# Finding a crystal with a set density of states near the Fermi level among crystals of space group Pnnm

Our task is to find, among 9 crystals of space group Pnnm, a crystal whose density of states near the Fermi level is 0.83 states/eV per atom, within 0.02 states/eV per atom. Each candidate is calculated in turn with LDA, using VASP. The atomic positions and cell shapes come from an earlier relaxation with PBEsol.

Before any calculation, we already know the mean atomic mass of each candidate, as listed below.

```
candidate  mean atomic mass (u)
MnCrBi2                  131.22
PtGe2                    113.45
MnCrSb2                   87.61
Co2C                      43.29
MnCrP2                    42.22
VS2                       38.35
CoTe2                    104.71
CuPtSn2                  124.01
MnCrAs2                   64.19
```

To choose the next candidate, we use a trend seen in earlier results for crystals of space group Pnnm: where the mean atomic mass is higher, the density of states near the Fermi level is mostly lower.

The first candidate is MnCrBi2, and its density of states near the Fermi level comes out as 0.69 states/eV per atom.

The result is below the target. We therefore try CoTe2, with a lower mean atomic mass of 104.71 u, and obtain 0.84 states/eV per atom.

This crystal meets the requirement, which completes the search.